I wanted to find the pressure at which Ni3Si (Cu3Au type) has a product of resistivity and mean free path of 23.61 ×10⁻¹⁶ Ω m² (tolerance 0.04 ×10⁻¹⁶ Ω m²), so I ran VASP with PBEsol at several settings. Of all the settings, only 0, 2.5, 5 and 10 GPa are open to me for runs.

The first calculation was at 0 GPa. It came out at 24.49 ×10⁻¹⁶ Ω m².

The value from my first run was too high, and that run had used the last setting available in that direction. That left one side only, so I tried 2.5 GPa and got 24.22 ×10⁻¹⁶ Ω m².

From a linear estimate based on the last two results, the target should lie near 8.1 GPa. I ran the closest available setting, 10 GPa, and got 23.63 ×10⁻¹⁶ Ω m².

Close enough to the target, so I stopped here.